Task: find the biaxial strain in the (001) plane at which MgGa2GeN4 (I-4) has a density of 5.27 g/cm³, give or take 0.01 g/cm³. Each run uses PBEsol in VASP. Bear in mind that the runs are limited to -0.75, 0, +0.75 and +1.5 %.

A first calculation at -0.75 % gives 5.30 g/cm³.

The current value is too high. It is known that stretching a crystal usually lowers its density. This points towards +0.75 %, which gives 5.23 g/cm³.

Fit a straight line to the last two points. It meets the target at about -0.11 %. So the next run is at 0 %, the nearest setting, and gives 5.27 g/cm³.

This is within the tolerance, so the search ends.